**Locating a target Fermi velocity within crystals of space group R-3m that contain carbon**

The search concerns which of 8 crystals of space group R-3m that contain carbon has a Fermi velocity of 5.02 ×10⁵ m/s to within 0.05 ×10⁵ m/s. Candidates are evaluated one by one using SCAN in VASP. The geometries used here were obtained from an earlier relaxation with PBEsol.

The table below lists the previously known mean atomic mass of each candidate.

```
candidate  mean atomic mass (u)
Ti2C                      35.91
TaCrC2                    64.24
TaMoC2                    75.23
VMoC2                     42.73
TiSnC2                    47.65
WMoC2                     75.95
Ta2SiC                   100.50
Nb2SiC                    56.48
```

In previous results for crystals of space group R-3m that contain carbon, the mean atomic mass and the Fermi velocity tend to rise together, so a higher mean atomic mass is taken to indicate a higher Fermi velocity when candidates are selected.

1. TaMoC2 is calculated first and gives 6.18 ×10⁵ m/s.
2. A lower mean atomic mass is sought next because the value is too high, and TiSnC2, with a mean atomic mass of 47.65 u, gives 5.05 ×10⁵ m/s.

This crystal is therefore the one sought, and the search was ended after two runs.